Here the task is to find which biaxial strain in the (010) plane gives MgSiN2 (Pna2_1) a minimum direct gap of 4.524 eV, within 0.020 eV, and PBEsol calculations in the unnamed plane-wave code do the work. Keep in mind, though, that runs are possible at -1, 0, +1 and +2 % and nowhere in between.

Our opening run at 0 % yields 4.464 eV. That is too low, and from a single run we can't tell which way to move, so the second run goes at +2 %. It gives 4.183 eV.

We stepped the wrong way there. Going to -1 %, on the opposite side, gives 4.538 eV. This lands close enough to 4.524 eV, so we are done after three runs. Between the runs, an interpolation puts the exact value of 4.524 eV at about -0.81 %.